**SiC (zinc blende): setting the minimum direct gap by thickness of a hydrogen-capped film with (110) faces**

The question is which thickness of a hydrogen-capped film with (110) faces brings the minimum direct gap of SiC (zinc blende) to 2.611 eV, within 0.040 eV. Calculations with HSE06@PBE in GPAW 26.7.0 answer it. Structure relaxation used a different method: PBEsol. The set of possible settings is limited to 6.2, 9.3, 12.3 and 15.4 Å.

The first run, at 9.3 Å, gives 2.982 eV. That is too high. The direction is not yet clear, so a second run follows at 6.2 Å. It gives 3.437 eV. That step led away from the target. A run on the other side, at 12.3 Å, gives 2.762 eV. The result moved toward the target but did not reach it. A further step, to 15.4 Å, gives 2.635 eV. This meets the target of 2.611 eV within the tolerance. The search stops after four runs.

All runs appear below in the order in which they were made.

| thickness (Å) | minimum direct gap (eV) |
|---|---|
| 9.3 | 2.982 |
| 6.2 | 3.437 |
| 12.3 | 2.762 |
| 15.4 | 2.635 |